Here the search runs over 13 crystals that contain iridium: the aim is a density of states near the Fermi level of 0.820 states/eV per atom, within 0.020 states/eV per atom, and each candidate is calculated on its own with r2SCAN in VASP. Each structure had first been relaxed with PBEsol, a separate method from that used for the calculations themselves. Each candidate comes with a known mean atomic mass, listed here:

| candidate | structure | mean atomic mass (u) |
|---|---|---|
| Co3IrSi3Ge | Pm | 65.7 |
| Al4NiCu2Ir | Pmm2 | 60.7 |
| Co2RhIr | P2/m | 103.2 |
| TaIrRuGe | P4mm | 136.7 |
| Al4Cu5Ir | C2/m | 61.8 |
| Al2Cd4AuIr | R3m | 111.6 |
| Al2CoIr | Pmma | 76.3 |
| IrRu | P-3m1 | 146.6 |
| Co4Ir2WMo | Amm2 | 112.5 |
| LaIrSi3 | I4mm | 83.1 |
| Ti2Ta2NiIr5 | P4mm | 147.7 |
| CrFeIr4Ge2 | R-3m | 127.7 |
| Al3Cu2Ir | Cmmm | 66.7 |

The choice is guided by what earlier results show for crystals that contain iridium: those with a higher mean atomic mass mostly also have a higher density of states near the Fermi level.

For Co4Ir2WMo, the first crystal calculated, the density of states near the Fermi level is 0.477 states/eV per atom. To bring the value up, the next choice has a higher mean atomic mass: Ti2Ta2NiIr5, at 147.7 u, giving 0.843 states/eV per atom. A linear estimate from the two latest results places the target at about 145.5 u in mean atomic mass. IrRu, at 146.6 u, is the closest remaining candidate, giving 0.813 states/eV per atom. With that result, the search has found its crystal, after three runs.